# Targeting a prescribed maximum atomic spin moment of Fe2PtRu (P4/mmm) via the strain along [110] under uniaxial stress

At which strain along [110] under uniaxial stress does Fe2PtRu (P4/mmm) attain a maximum atomic spin moment of 2.577 μB (tolerance 0.006 μB)? This is addressed with PBEsol calculations performed in VASP. Calculations are available only at the following settings: -1.6, -0.8, 0, +0.8 and +1.6 %.

At -0.8 %, the initial calculation yields 2.477 μB.
The value falls short of the target, and the direction of change is not yet known. A run at 0 % gives 2.509 μB.
The linear estimate is +1.70 %. The nearest setting, +1.6 %, is calculated next and gives 2.574 μB.
This meets the target of 2.577 μB within tolerance, and the search stops.

The complete run sequence, in order of execution, is given below.

```
strain (%),max. spin moment of an atom (μB)
-0.8,2.477
0,2.509
1.6,2.574
```